Screening crystals of four elements by mean nearest-neighbour distance

We search 12 crystals of four elements for a mean nearest-neighbour distance of 2.05 Å, within 0.03 Å, using PET-OMAD-S calculations in UPET, one candidate after another.

The following table gives the mean atomic mass, which is known in advance for all candidates:

| candidate | structure | mean atomic mass (u) |
|---|---|---|
| ZrHf2Si3N8 | P1 | 46 |
| AlGaIn4N6 | P3m1 | 53 |
| LiBe2GePb | P4/nmm | 61 |
| CdHg3Te2Se2 | Pm | 141 |
| Ag3AuPd3Sb | Pmmm | 120 |
| HfTaNb2C4 | I-4m2 | 74 |
| Sr4In2PN | Amm2 | 78 |
| LiGaCdPt | F-43m | 96 |
| Al2GaIn4P7 | R3m | 57 |
| HfTiSi2Ge2 | C2 | 71 |
| Ta3Nb2VN6 | P31m | 72 |
| ScZnAlO4 | R3m | 29 |

To pick the next candidate, we use a trend seen in earlier results for crystals of four elements: a higher mean atomic mass mostly comes with a larger mean nearest-neighbour distance. The first candidate is HfTiSi2Ge2, with a mean nearest-neighbour distance of 2.62 Å. The result is too high, so the search moves to a lower mean atomic mass. For ScZnAlO4, with 29 u, the value is 1.93 Å. Next, a linear estimate from the last two results gives a mean atomic mass of about 36 u, so ZrHf2Si3N8 (46 u) is calculated. It gives 1.80 Å. Contrary to the rule of thumb, the result for ZrHf2Si3N8 lies further from the target, which shows that mean atomic mass is not all that matters. We carry on. With the value below the target, LiBe2GePb is chosen for its higher mean atomic mass of 61 u. It yields 2.54 Å. From a linear estimate based on the last two results, the target lies near a mean atomic mass of 51 u. We take AlGaIn4N6 (53 u) and get 2.04 Å. Here the search ends, since this is the crystal we wanted.